**Search over strain along [001] under uniaxial stress for the volume per atom of Si8GeSn3 (Cm)**

Target: a volume per atom of 24.22 Å³ for Si8GeSn3 (Cm), within 0.02 Å³. Setting varied: strain along [001] under uniaxial stress. Method: LDA in CP2K. Values are available at -2.25, -1.5, -0.75 and 0 %. Other settings have no entries.

The first run, at -1.5 %, gives 24.12 Å³. So far the result is too low. We know that stretching a crystal usually gives it more volume. This points to 0 %, which gives 24.34 Å³. The last two runs give a linear estimate of about -0.82 %. The next run is at -0.75 %, the nearest available setting. It gives 24.23 Å³. The result is within the tolerance, so no further run is needed.